### Selecting one of the crystals of three elements by its formation energy

We have 14 crystals of three elements. We want one whose formation energy is -3.61 eV/atom, give or take 0.10 eV/atom. The formation energy comes from r2SCAN+D3(BJ)-ATM calculations in the unnamed code, one crystal after another.

Known in advance: the mean atomic mass of each candidate. Here it is:

| candidate | mean atomic mass (u) |
|---|---|
| TaNbO5 (P1) | 50.6 |
| Zn4TeSe3 (P3m1) | 78.3 |
| Al5SbAs4 (Imm2) | 55.6 |
| GaInTe3 (R32) | 113.5 |
| HfTiO4 (I-4m2) | 48.4 |
| Sr2TiO4 (I4/mmm) | 41.0 |
| CdSiP2 (I-42d) | 50.6 |
| MgTiO3 (P4mm) | 24.0 |
| ZrSiO4 (F-43m) | 30.6 |
| Li2TiF6 (P4_2/mnm) | 19.5 |
| CuIrW2 (Pmm2) | 155.9 |
| GaInTe2 (P-6m2) | 109.9 |
| TaBiBr8 (P2/m) | 102.9 |
| Ga2PN (P3m1) | 46.1 |

For crystals of three elements, a higher mean atomic mass mostly means a higher formation energy. We use this to choose the next candidate.

The first candidate is Sr2TiO4. Its formation energy comes out at -3.40 eV/atom. The result is above the target. Next: a crystal with a lower mean atomic mass, namely ZrSiO4 (30.6 u). Result: -3.18 eV/atom. ZrSiO4 breaks the rule of thumb. Its result moved away from the target. Clearly mean atomic mass is not the only factor. We go on. Since the result is too high, we choose a crystal with a lower mean atomic mass. This is Li2TiF6, at 19.5 u. Its result is -3.52 eV/atom. So the search ends with this crystal, close enough to -3.61 eV/atom.